## Picking one of the crystals that contain gallium by its band gap

Task: which of 9 crystals that contain gallium has a band gap of 0.62 eV, within 0.08 eV? We calculate the band gap with r2SCAN+D3(BJ) in GPAW 26.7.0, one candidate at a time. Earlier calculations give the mean nearest-neighbour distance of each candidate. The table lists them.

```
candidate,mean nearest-neighbour distance (Å)
GaCuSe2 (I-42d),2.40
GaAlP2 (P-4m2),2.36
GaInSb2 (P3m1),2.69
AlGaO3 (R3m),1.86
GaInS2 (P-6m2),2.43
Ga7InSe8 (P3m1),2.47
Ga3Sb2P (P3m1),2.51
Al2GaAs2P (I-4m2),2.41
GaInTeSe2 (P3m1),2.70
```

We use a trend from earlier results. In crystals that contain gallium, a larger mean nearest-neighbour distance usually comes with a smaller band gap. We start with GaAlP2. Its band gap comes out as 1.91 eV. The result is too high. Next comes a crystal with a larger mean nearest-neighbour distance. We take GaInSb2 (2.69 Å) and get 0.00 eV. The linear estimate for the mean nearest-neighbour distance is about 2.58 Å. No crystal left matches it exactly. Ga3Sb2P comes closest with 2.51 Å and gives 0.00 eV. This falls short. We try GaCuSe2, with a smaller mean nearest-neighbour distance of 2.40 Å. It gives 0.63 eV. This meets the target: GaCuSe2 gives 0.63 eV. The search took four runs.